The question is at what pressure the volume per atom of Ge3C (R3m) reaches 16.8 Å³, to within 0.1 Å³. It is answered by calculations with PBE in Quantum ESPRESSO. Worth bearing in mind that runs are limited to 0, 4, 8 and 12 GPa.

We begin at 0 GPa, which gives 17.8 Å³. Current result too high. Physically, pressure lowers the volume per atom. That points towards 8 GPa, which returns 16.4 Å³. On a straight line through the last two results, the target would lie at about 5.7 GPa. The nearest setting to hand is 4 GPa. It gives 17.0 Å³. No setting hits the target. 4 GPa and 8 GPa are neighbours and 16.8 Å³ lies between their results, but neither is within the tolerance. Closest is 4 GPa at 17.0 Å³. A straight line between the two reaches 16.8 Å³ at about 5.3 GPa.